**TiNbCu4 (Amm2): setting the in-plane stress by biaxial strain in the (001) plane**

Goal: find the biaxial strain in the (001) plane at which TiNbCu4 (Amm2) has an in-plane stress of -1.46 GPa within 0.20 GPa, using PBEsol calculations in VASP. At settings other than -1, -0.5, +0.5 and +1 %, no runs can be done.

At -1 %, the first run gives -2.05 GPa. The value so far is too low. Since more stretching needs more tensile stress, the next run moves to -0.5 %, which gives -1.04 GPa. Between -1 % and -0.5 % lies the target, -1.46 GPa, but neither of these neighbouring settings comes within the tolerance. -0.5 % gives the closest result, -1.04 GPa. Interpolating linearly between the two results gives an estimate of about -0.71 %.